**A target transverse speed of sound among crystals of space group Immm that contain carbon**

Goal: among 9 crystals of space group Immm that contain carbon, one with a transverse speed of sound of 3.79 km/s, within 0.02 km/s. The transverse speed of sound is calculated per candidate with PET-MAD-S 1.6 in UPET 0.3.1. Below, the candidates are listed with their known mean atomic mass.

| candidate | mean atomic mass (u) |
|---|---|
| HfTi2CN2 | 52 |
| Ta2VC3 | 75 |
| TaV2C3 | 53 |
| ZrHf4C5 | 87 |
| HfTa2C3 | 96 |
| TaNb2C3 | 67 |
| Hf3CN2 | 96 |
| Hf2VCN2 | 75 |
| Hf2TaC3 | 96 |

Earlier results for crystals of space group Immm that contain carbon show that those with a higher mean atomic mass mostly have a lower transverse speed of sound. This guides the choice of the next candidate.

The search begins with Ta2VC3, which gives 3.66 km/s. The value is too low. TaNb2C3, with a lower mean atomic mass of 67 u, comes next and gives 3.55 km/s. With TaNb2C3 the result got worse, contrary to the rule of thumb. This shows that the mean atomic mass is only a rough guide. We continue. We need a higher value and therefore a lower mean atomic mass. The next candidate, TaV2C3 (53 u), yields 3.80 km/s. The search ends with this crystal, which meets the target after three runs.